I look for the strain along [0001] under uniaxial stress at which the band gap of ZnS (P6_3mc) comes to 3.442 eV, within 0.008 eV, using HSE06@PBE in GPAW. Before these calculations, the structures were relaxed with PBEsol. Runs were possible only at -1, 0, +1 and +2 %, so the answer is limited to these settings.

I start at +2 %, which gives 3.304 eV.

The first run uses the setting at one end of the range and gives a value that is too low. Only settings on one side remain, so +1 % comes next. It gives 3.374 eV.

Drawing a straight line through the last two results, I expect the target at about 0.0 %. At 0 %, the nearest setting, I get 3.437 eV.

It meets the target of 3.442 eV within the tolerance, so I made no further runs.